Goal: a maximum zone-centre phonon frequency without LO shift of 702 cm⁻¹ for GaN (wurtzite), within 1 cm⁻¹, by adjusting the strain along [1-100] under uniaxial stress. Calculations: r2SCAN, VASP. Runs are possible at -2.4, -1.2, 0, +1.2 and +2.4 % and at no other settings.

First run: 0 %, result 696 cm⁻¹. That is too low, and one run does not show which way to go, so I tried -1.2 %. It gives 698 cm⁻¹. From a linear estimate over the last two runs, the target should be near -3.6 %. The nearest setting I can use is -2.4 %: 701 cm⁻¹. This meets the target of 702 cm⁻¹ within the tolerance, and I stopped after three runs.